### Finding the biaxial strain in the (0001) plane that brings SiC (P3m1) to a chosen mean nearest-neighbour distance

This search asks which biaxial strain in the (0001) plane gives SiC (P3m1) a mean nearest-neighbour distance of 1.866 Å, to within 0.002 Å. Each step is a Tersoff calculation in LAMMPS. We can compute the crystal only at -1.5, 0, +1.5 and +3 %.

A first calculation at +1.5 % yields 1.892 Å. So far the result is too high, and physics points the way: stretching a crystal usually moves its atoms apart. The search therefore tries -1.5 % and obtains 1.867 Å. This result lies close enough to the target of 1.866 Å, and the search ends after two runs.